# Choosing the biaxial strain in the (001) plane that gives NaNbO3 (Cmcm) a wanted density

We look for the biaxial strain in the (001) plane at which NaNbO3 (Cmcm) has a density of 4.514 g/cm³. A deviation of up to 0.020 g/cm³ is accepted. The calculations use SevenNet-0 in SevenNet. The only settings that can be computed are -4.5, -3, -1.5 and 0 %.

The first setting tried is 0 %. The calculation gives 4.404 g/cm³. At this point the value is too low. The relevant fact is that stretching a crystal usually lowers its density. This points to -1.5 % as the next setting. The run gives 4.508 g/cm³. The result falls inside the tolerance. The search is complete.